### Selecting from crystals of the Cu3Au type by maximum atomic spin moment

Which of the 15 crystals of the Cu3Au type has a maximum atomic spin moment of 1.727 μB, within 0.200 μB? We calculate the maximum atomic spin moment of one candidate after another with r2SCAN in the unnamed plane-wave code.

Each candidate has already had its mean nearest-neighbour distance calculated, and these earlier results are summarised below.

| candidate | mean nearest-neighbour distance (Å) |
|---|---|
| Fe3Pt | 2.648 |
| MnBe3 | 2.303 |
| CoPt3 | 2.737 |
| Ni3Cu | 2.473 |
| NdGa3 | 3.061 |
| NiPt3 | 2.724 |
| EuSi3 | 2.947 |
| MnPd3 | 2.759 |
| GaFe3 | 2.575 |
| CoAu3 | 2.850 |
| FeCu3 | 2.558 |
| MnFe3 | 2.625 |
| Nd3Tl | 3.518 |
| GdIr3 | 2.864 |
| FeCo3 | 2.501 |

Earlier results for crystals of the Cu3Au type show that those with a larger mean nearest-neighbour distance mostly have a larger maximum atomic spin moment, and we use this to guide the choice of the next candidate.

The search starts with MnPd3, for which the result is 4.181 μB. Since the result is above the target, we turn to a crystal with a smaller mean nearest-neighbour distance, namely MnBe3 (2.303 Å). It gives 1.674 μB. The search is thus finished after two runs, since this crystal is the one we set out to find.